Goal: a volume per atom of 19.63 Å³, within 0.40 Å³, among 10 crystals that contain phosphorus. One candidate per run, calculated with PET-OMat-S in UPET 0.3.1.

Known mean atomic mass for all candidates:

| candidate | structure | mean atomic mass (u) |
|---|---|---|
| AlGa2P3 | P-3m1 | 43.23 |
| AlGaIn2P4 | Fmm2 | 56.28 |
| Ga2In2As3P | Fmm2 | 78.10 |
| Al8As5P3 | Pm | 42.71 |
| FeMoPbP | Pm | 97.49 |
| AlGa3P4 | P-43m | 45.01 |
| Al2B3P5 | R3m | 24.13 |
| In6As4PN | Pmm2 | 86.13 |
| Al2PCl | R-3m | 30.10 |
| In4SbAs2P | P-42m | 95.23 |

The choice is guided by earlier results for crystals that contain phosphorus: a higher mean atomic mass there mostly comes with a larger volume per atom. Starting with Al2B3P5, the result is 15.11 Å³. Too low. A candidate with a higher mean atomic mass is next, AlGa3P4 (45.01 u), which gives 20.87 Å³. From a straight line through the last two runs, the target lies near a mean atomic mass of 40.51 u. Al8As5P3 (42.71 u) is nearest among the rest and gives 22.50 Å³. Against the rule of thumb, Al8As5P3 moved the result away from the target. Mean atomic mass alone does not decide, and the search goes on. Since the value is too high, the next candidate is Al2PCl, whose mean atomic mass is lower (30.10 u). Result: 19.76 Å³. With this crystal the target 19.63 Å³ is met, and the search ends after four runs.